Search for a target change in volume per atom among point defects in crystals that contain tin

The search seeks, among 13 point defects in crystals that contain tin, one with a change in volume per atom of −4.721 % to within 0.200 %, calculating each candidate in turn with PBE+D3(BJ) in GPAW 26.7.0.

Earlier calculations give the following distances to the site's neighbours for the candidates.

| candidate | crystal structure | defect | mean distance to neighbours (Å) |
|---|---|---|---|
| TiSn2S6 | C2/m | Bi-doped, cell of 27 atoms | 2.731 |
| Sn4Se3S5 | P3m1 | 25% Bi | 2.830 |
| GeSn4Se5S5 | P3m1 | 25% Bi | 2.831 |
| GeSnSe4 | P-3m1 | Ga-doped, cell of 24 atoms | 2.612 |
| Sn2SeS3 | P3m1 | 16.7% Br, −1% biaxial strain in the (0001) plane | 2.929 |
| SnSe2 | CdI2 type | I-doped, cell of 27 atoms | 3.034 |
| HfSnSeS3 | P3m1 | Br-doped, cell of 24 atoms | 2.777 |
| PtSnSe2S2 | Pm | Br-doped, cell of 24 atoms | 2.854 |
| SnPb2I6 | P3m1 | Bi-doped, cell of 36 atoms | 3.190 |
| PtSnSe3S | P3m1 | Sb-doped, cell of 24 atoms | 2.860 |
| Zr2Sn2SeS7 | P3m1 | In-doped, cell of 36 atoms | 2.619 |
| Sn2TeSeS2 | P3m1 | 25% As | 2.750 |
| TiSn2Se6 | P-3m1 | 16.7% P | 2.510 |

Earlier results for point defects in crystals that contain tin show that those with a larger distance to the site's neighbours mostly have a larger change in volume per atom, which guides the choice of candidates.

Starting with Ga-doped GeSnSe4, the result is −3.749 %. The value is too high. TiSn2Se6 with 16.7% P is calculated next, because its distance to the site's neighbours of 2.510 Å is smaller. The result is −4.610 %. The search ends here, as this crystal fulfils the requirement.